# Matching a target ionisation energy within films with (11-20) faces that contain tellurium

We search 11 films with (11-20) faces that contain tellurium for one with an ionisation energy of 5.869 eV, within 0.060 eV, and calculate the ionisation energy with PBE in Quantum ESPRESSO 7.5 for one candidate at a time. All structures have already been relaxed with PBEsol, and we use them as they are. For each candidate, the band gap is already known from earlier calculations:

```
candidate          crystal structure                    film  band gap (eV)
Sn2TeSe(11-20)                  R-3m                   8.7 Å            0.6
CdHgTeS(11-20)                   R3m                   8.7 Å            0.9
Zn2TeS(11-20)                   P3m1                   8.1 Å            2.0
Al2TeC(11-20)                    R3m                   5.4 Å            0.2
MgZnTe2(11-20)                   R3m                   8.8 Å            2.2
Pb2TeSe(11-20)                  R-3m                   4.4 Å            1.3
Mg2TeS(11-20)                      –   9 Å, S at the surface            2.8
ZnCd2Te2Se(11-20)               P3m1                   8.8 Å            1.4
MgTe(11-20)                        –  9 Å, Te at the surface            2.7
Pb2TeS(11-20)                   R-3m                   4.4 Å            1.5
HgCdTe2(11-20)                   R3m                   9.2 Å            1.0
```

The search relies on earlier results for films with (11-20) faces that contain tellurium, in which a larger band gap mostly comes with a higher ionisation energy.

1. We start with Al2TeC(11-20), which gives 4.332 eV.
2. The result is too low, so we move to a crystal with a larger band gap: MgTe(11-20), with 2.7 eV. It gives 5.906 eV.

This crystal is the one the search looks for, so it ends here.